# Searching crystals that contain lead for a target formation energy

The task is to pick out, from 12 crystals that contain lead, one with a formation energy of −0.5161 eV/atom within 0.0900 eV/atom. The candidates are calculated singly with PBEsol in VASP. Below is the mean atomic mass for every candidate, known before the search starts.

```
candidate,structure,mean atomic mass (u)
Zr2TiPb3O9,Cmmm,66.4
Cd3PbS4,R3m,84.1
Rb4MoPbCl12,R-3m,59.5
Cs2Pb2I2BrCl3,Pmmm,112.0
La2Pd2Pb,P4/mbm,139.6
Ti2SnPbO6,P4mm,51.8
MgZnPb3Te5,Cm,134.9
La5Pb3C,P6_3/mcm,147.6
LiAuRh2Pb8,P422,172.3
CdPbO3,R-3,73.5
PbTiO3,I4/m,60.6
GePbB2C,Ima2,62.7
```

In earlier results for crystals that contain lead, those with a higher mean atomic mass have tended to show a higher formation energy, and we use that to choose the next candidate. The search opens with CdPbO3. Its formation energy is −1.0318 eV/atom. To bring the value up to the target, we chose a crystal with a higher mean atomic mass, namely Cd3PbS4 at 84.1 u. The result is −0.5203 eV/atom. With that, we have found the crystal we wanted, and no further candidates need checking.